Which of 14 bromine-doped crystals has a substitution energy of 1.187 eV, within 0.090 eV? We calculate the substitution energy with PBE in Quantum ESPRESSO, one candidate at a time. For each candidate, the distance to the site's neighbours is already known from previous calculations. The table collects these values.

| candidate | crystal structure | defect | mean distance to neighbours (Å) |
|---|---|---|---|
| LaCl3 | P6_3/m | Br-doped, cell of 24 atoms | 3.3932 |
| NaS | P6_3/mmc | Br-doped, cell of 32 atoms | 2.9115 |
| Cd6Se5S | Cm | Br-doped, cell of 36 atoms | 2.9531 |
| Zn3Cd2SeS4 | R3m | Br-doped, cell of 30 atoms | 2.7540 |
| Zn3Se2S | P3m1 | Br-doped, cell of 24 atoms | 2.7018 |
| ZrHfGe2S2 | P4mm | Br-doped, cell of 24 atoms | 2.8479 |
| SnS2 | Fd-3m | Br-doped, cell of 24 atoms | 2.9253 |
| Mg2TeSe | P-4m2 | Br-doped, cell of 32 atoms | 2.8194 |
| ZnS | wurtzite | Br-doped, cell of 36 atoms | 2.6805 |
| Cd4Se3S | P-43m | Br-doped, cell of 32 atoms | 2.9614 |
| BaCd2TeC | P3m1 | Br-doped, cell of 30 atoms | 3.4027 |
| CdS | wurtzite | Br-doped, +0.75% biaxial strain in the (0001) plane, cell of 36 atoms | 2.9138 |
| Rb2TeS | P3 | Br-doped, cell of 36 atoms | 3.3963 |
| MgCdTe2 | P3m1 | Br-doped, cell of 36 atoms | 3.0714 |

The choice of the next candidate follows a trend seen in earlier results for bromine-doped crystals: a larger distance to the site's neighbours mostly comes with a lower substitution energy.

For Br-doped Rb2TeS, our first candidate, the calculation yields −1.306 eV.

Since the result falls short of the target, the next candidate has a smaller distance to the site's neighbours. We take Br-doped Zn3Se2S (2.7018 Å) and find 1.332 eV.

The last two results, joined by a straight line, point to a distance to the site's neighbours of about 2.7400 Å. Of the candidates left, Br-doped Zn3Cd2SeS4 (2.7540 Å) comes closest, and its calculation returns 1.199 eV.

The crystal therefore satisfies the condition, and the search stops here.